We look for a crystal with a Young's modulus of 88.55 GPa, within 2.00 GPa, among 10 crystals that contain lanthanum. Each candidate is calculated separately with optB88-vdW, using CP2K 2026.2. Previous calculations supply the formation energy of all candidates, as shown in the table below.

| candidate | structure | formation energy (eV/atom) |
|---|---|---|
| LaTlSe2 | R-3m | -1.5021 |
| KLaTe2 | R-3m | -1.5773 |
| CsLaTe2 | R-3m | -1.5881 |
| La2CdS4 | spinel | -1.8499 |
| La2AlSi | Amm2 | -0.5938 |
| La2WS6 | R-3 | -1.5787 |
| LaSc3As4 | Pm-3m | -1.3696 |
| La2I3Cl3 | Amm2 | -2.3183 |
| LaTlS2 | R-3m | -1.7294 |
| LaTlTe2 | R-3m | -1.1877 |

Earlier results for crystals that contain lanthanum show that those with a higher formation energy mostly have a higher Young's modulus. This trend guides the choice of the next candidate.

Starting with LaTlTe2, we obtain 43.84 GPa.

Since the last result is too low, La2AlSi is chosen next for its higher formation energy of -0.5938 eV/atom. The calculation gives 87.15 GPa.

The result falls within the tolerance, so this crystal is the one sought, found after two runs.